For ZnS (P6_3mc), the biaxial strain in the (10-10) plane is varied until the volume per atom equals 20.01 Å³ within 0.05 Å³. Each run is a Stillinger-Weber calculation in LAMMPS. Calculations can be carried out for -3, -1.5, 0, +1.5 and +3 % only, and at no other setting.

A first calculation at 0 % returns 19.75 Å³.
Stretching a crystal usually gives it more volume. With the value too low, this points to +3 % as the next setting. Result: 20.30 Å³.
The last two runs, joined by a straight line, give an estimate of about +1.4 %. The next run is at +1.5 %, the nearest setting available, and gives 20.01 Å³.
The result meets the target of 20.01 Å³ within tolerance. The search ends after three runs.